Locating a prescribed electron affinity within a set of single layers that contain nitrogen

Which of 12 single layers that contain nitrogen has an electron affinity of 4.962 eV, within 0.090 eV? Calculations with PBE in VASP are run for one candidate at a time. The table below lists the mean nearest-neighbour distance for each candidate. These values come from earlier calculations.

\begin{tabular}{lr}
\hline
candidate & mean nearest-neighbour distance (Å) \\
\hline
SnBrN & 2.36 \\
Ga3AlN4 & 1.83 \\
HfIN & 2.45 \\
Ga2NCl & 2.00 \\
Al2NCl & 1.95 \\
GaAlN2 & 1.82 \\
TiBrN & 2.21 \\
Al3BN4 & 1.62 \\
Ge2IN & 2.19 \\
ZrBrN & 2.36 \\
In2NCl & 2.21 \\
GeBrN & 2.18 \\
\hline
\end{tabular}

For single layers that contain nitrogen, those with a larger mean nearest-neighbour distance have mostly shown a larger electron affinity in earlier results. The choice of the next candidate follows this pattern.

1. For the first candidate, Ga3AlN4, the electron affinity is 2.881 eV.
2. Too low a value calls for a larger mean nearest-neighbour distance. The candidate SnBrN, with 2.36 Å, is calculated next and gives 5.017 eV.

This is the crystal that was looked for. No further candidate needs to be examined.